### The biaxial strain in the (11-20) plane at which NaTaN2 (R-3m) attains a chosen volume per atom

The aim here is to find the biaxial strain in the (11-20) plane at which NaTaN2 (R-3m) has a volume per atom of 11.58 Å³ to within 0.02 Å³. We address this with r2SCAN in VASP 6.6.1. Runs are available at -2.4, -1.6, -0.8 and 0 % and at no other settings.

A first run at -2.4 % returns 11.41 Å³. The value so far is too low. Since stretching a crystal usually gives it more volume, the next run moved to -0.8 %, which gave 11.73 Å³.

From a straight line through the last pair of results, the target should be reached near -1.55 %. The nearest setting available to us is -1.6 %, and it yields 11.57 Å³. This meets the target of 11.58 Å³ within the tolerance, which concludes the search.